The target is a Debye temperature of 282.72 K for NaInSe2 (R-3m), within 2.00 K, and the setting to be found is the pressure. All runs use PBEsol in Quantum ESPRESSO 7.5. Runs are possible at 0, 1, 2 and 4 GPa and at no other setting.

We start at 0 GPa, which gives 253.52 K.

The starting setting sat at the edge of what is available, and the value it produced is too low. That leaves only settings on one side. Running 2 GPa next gives 270.51 K.

A linear estimate from the last two runs puts the target at about 3.4 GPa. We run the nearest available setting, 4 GPa, and get 283.94 K.

This meets the target: at 4 GPa, the value is 283.94 K. In total, three runs were needed.